Searching among crystals with the zinc-blende structure for a target minimum direct gap

To find the crystal among 12 crystals with the zinc-blende structure whose minimum direct gap is 6.0 eV, within 0.2 eV, the candidates were calculated one by one with PySCF at the B3LYP level. For the structures, I used geometries that had been relaxed earlier with PBE.

The table below lists the known mean atomic mass of all the candidates.

```
candidate,mean atomic mass (u)
SiGe,50.4
ZnS,48.7
SiC,20.0
InN,64.4
GaN,41.9
ZnO,40.7
ZnTe,96.5
ZnSe,72.2
BP,20.9
ScN,29.5
AlN,20.5
CdSe,95.7
```

Previous results for crystals with the zinc-blende structure reveal a tendency for a higher mean atomic mass to accompany a smaller minimum direct gap, and the candidates were chosen with this in mind. The search begins with InN, for which the calculation gives 0.7 eV. This is too low, so the next candidate should have a lower mean atomic mass: SiC, with a mean atomic mass of 20.0 u, which gives 6.4 eV. From a linear estimate based on the last two results, the target lies at a mean atomic mass of about 23.1 u. I therefore chose BP, the nearest remaining candidate with 20.9 u, which gives 4.9 eV. Since the result is too low, I chose a crystal with a lower mean atomic mass next, namely AlN (20.5 u), and it gives 6.0 eV. This meets the target of 6.0 eV within the tolerance, so the search ends with this crystal after four runs.